Calculations with PET-OMat-S in UPET, done one candidate at a time, were used to find which of 10 crystals of space group Pm that contain selenium has a transverse speed of sound of 2.960 km/s, within 0.030 km/s. The table lists the mean nearest-neighbour distance for each candidate, from previous calculations.

\begin{tabular}{lr}
\hline
candidate & mean nearest-neighbour distance (Å) \\
\hline
Mg4Cd4Te5Se3 & 2.7130 \\
Nb2Mo2Se5S & 2.5429 \\
CdHg5Se6 & 2.7069 \\
Ge3PbTe2SeS & 2.7147 \\
MgZn3Te2SeS & 2.5038 \\
Cd5Te3SeS & 2.7224 \\
Mg2BeCd2HgSe6 & 2.5011 \\
Mg2Zn2Te2SeS & 2.5323 \\
ZrCu2PbSe4 & 2.5187 \\
Fe2Te3Se & 2.4840 \\
\hline
\end{tabular}

The choice is guided by earlier results for crystals of space group Pm that contain selenium, where a larger mean nearest-neighbour distance mostly came with a lower transverse speed of sound.

The calculated transverse speed of sound of Mg4Cd4Te5Se3, the first candidate, is 1.729 km/s. Below target, so the next candidate has a smaller mean nearest-neighbour distance: Fe2Te3Se at 2.4840 Å. It gives 2.953 km/s. This crystal meets the target within the tolerance. Total: two runs.